### Target minimum direct gap of Zn3AlInO6 (R3m): search over strain along [0001] under uniaxial stress

At which strain along [0001] under uniaxial stress does the minimum direct gap of Zn3AlInO6 (R3m) reach 2.984 eV, within 0.008 eV? This is determined by calculations with HSE06+D3(BJ) in the unnamed plane-wave code. Relaxation of the crystal structures had been carried out with PBEsol in advance. No settings other than -1, 0, +1 and +2 % were considered in the calculations.

The search is started at 0 %, where 3.098 eV is obtained. This is too high, and the direction cannot be told from one run, so a second run is made at −1 %, giving 3.145 eV. By a linear estimate from the last two runs, the target lies at about +2.4 %. The run is made at the nearest available setting, +2 %, and gives 2.989 eV. The deviation from the target is within the tolerance. The search was therefore closed.